**Biaxial strain in the (010) plane as a control parameter for the in-plane stress of Co2RhRu (Cm)**

The in-plane stress of Co2RhRu (Cm) was calculated with VASP at the PBE level for several values of the biaxial strain in the (010) plane, until a value of 7.86 GPa was reached within 0.80 GPa. The available settings are restricted to -2, -1, +1 and +2 %.

The search was started at -2 %, where -8.48 GPa was found. The value obtained so far was too low. Since more stretching needs more tensile stress, the search moved to -1 %, which gave -4.17 GPa. From a straight line through the two most recent points, the target is expected at about +1.8 %. The run at +2 %, the nearest available setting, yielded 7.81 GPa. The target of 7.86 GPa is thus met within the tolerance, and the search was concluded after three runs.